We screen 11 crystals of three elements for a band gap of 6.2 eV, with a tolerance of 0.2 eV. Each calculation uses MS2 in GPAW and treats a single candidate. All structures had been relaxed with r2SCAN before these calculations. Each candidate is listed with its known mean atomic mass.

\begin{tabular}{lr}
\hline
candidate & mean atomic mass (u) \\
\hline
HfSiC2 (P3m1) & 57.65 \\
V10Si3Pb3 (P-62m) & 75.95 \\
K2SnF6 (Fm-3m) & 34.54 \\
Si5GeC6 (P3m1) & 23.76 \\
TaWMo (Amm2) & 153.58 \\
AlGa2P3 (Cc) & 43.23 \\
LiNbSe3 (C2/m) & 67.35 \\
NbPbO3 (cubic perovskite) & 69.62 \\
Na2PdI6 (I4/mmm) & 101.53 \\
K5AgSe3 (P-62m) & 60.03 \\
AlPO4 (I-4) & 20.33 \\
\hline
\end{tabular}

In earlier results for crystals of three elements, a higher mean atomic mass usually accompanies a smaller band gap. Candidates are chosen with this in mind.

1. We start with AlGa2P3, which gives 2.0 eV.
2. This falls short of the target. The next candidate has a lower mean atomic mass. We choose Si5GeC6, with 23.76 u, which yields 2.0 eV.
3. The result undershoots. A lower mean atomic mass should help, so we take AlPO4 (20.33 u). It returns 6.3 eV.

The search is complete after three runs, as this crystal meets the target within the tolerance.